Among 10 crystals that contain aluminium, I looked for one with a formation energy of -0.300 eV/atom (within 0.040 eV/atom), calculating candidates one by one with vdW-DF-C09 in SIESTA. Listed here is the mean nearest-neighbour distance of each candidate, as obtained in earlier calculations.

```
candidate    structure  mean nearest-neighbour distance (Å)
Ta3AlCo6Ir2         Cm                                 2.41
AlGaSe5            I-4                                 2.49
AlInSbAs           R3m                                 2.63
YAl3P2N2            Cm                                 2.08
Al2GaP2N          P3m1                                 2.17
Al6SbAsP4         C222                                 2.43
TiAlCu6           Pmm2                                 2.52
YAl3P3N             Cm                                 2.19
LaLuAl2O6           R3                                 1.98
Al2Ir           P4/mmm                                 2.56
```

The choice of the next candidate is guided by earlier results for crystals that contain aluminium, in which a larger mean nearest-neighbour distance mostly coincided with a higher formation energy.

The first candidate is Al2GaP2N, with a calculated formation energy of -0.556 eV/atom. Too low, so Ta3AlCo6Ir2 was next, as its mean nearest-neighbour distance of 2.41 Å is larger. The result was -0.280 eV/atom. This is the crystal in question, and the search ends after two runs.